Locating a target Debye temperature among crystals of three elements

The search is for a crystal among 10 crystals of three elements whose Debye temperature is 299 K, within 20 K. Candidates are calculated one at a time with PBEsol in the unnamed code. From earlier calculations, the mean nearest-neighbour distances of the candidates are as follows.

| candidate | mean nearest-neighbour distance (Å) |
|---|---|
| Li2TiAl (Heusler) | 2.659 |
| NiIrSi2 (Pmc2_1) | 2.324 |
| CaMg2Bi2 (P-3m1) | 2.989 |
| TaNbMo (P3m1) | 2.754 |
| K3I2Cl (P-3m1) | 3.337 |
| TiNi6Si4 (P-6m2) | 2.277 |
| HgZnTe2 (P6_3mc) | 2.677 |
| Ta2CoNi (Pmmm) | 2.658 |
| W2PN3 (Cm) | 1.724 |
| AlIr2W (P4/mmm) | 2.625 |

Among crystals of three elements, a larger mean nearest-neighbour distance has mostly gone together with a lower Debye temperature in earlier results, and the choice of candidates follows this trend. For NiIrSi2, the first candidate, the calculated Debye temperature is 402 K. Since the value is too high, AlIr2W is chosen next for its larger mean nearest-neighbour distance of 2.625 Å. It yields 432 K. The value for AlIr2W departs from the target, which the rule of thumb did not predict. The mean nearest-neighbour distance is thus not all that counts, and the search proceeds. To bring the value down, a crystal with a larger mean nearest-neighbour distance is needed. CaMg2Bi2, with 2.989 Å, gives 219 K. A straight line through the last two results puts the target at a mean nearest-neighbour distance of about 2.852 Å. Among the crystals left, TaNbMo comes nearest, with 2.754 Å, and it gives 302 K. The value matches 299 K within the tolerance, so this is the crystal sought.